At which pressure does the density of AlB7P8 (Pmm2) come to 2.372 g/cm³, within 0.010 g/cm³? This is answered by r2SCAN+D3(BJ) calculations carried out in VASP 6.6.1. The settings available for runs are limited to 0, 1, 2 and 4 GPa.

A first run is made at 0 GPa, giving 2.123 g/cm³. It is known that pressure raises the density. With the current value too low, 1 GPa was therefore chosen next, and 2.204 g/cm³ was obtained.

From a straight line through the last two results, the target is expected at about 3.1 GPa. The run at 4 GPa, the nearest possible, gives 2.377 g/cm³. The target of 2.372 g/cm³ is thus met within the tolerance, and the search is concluded after three runs.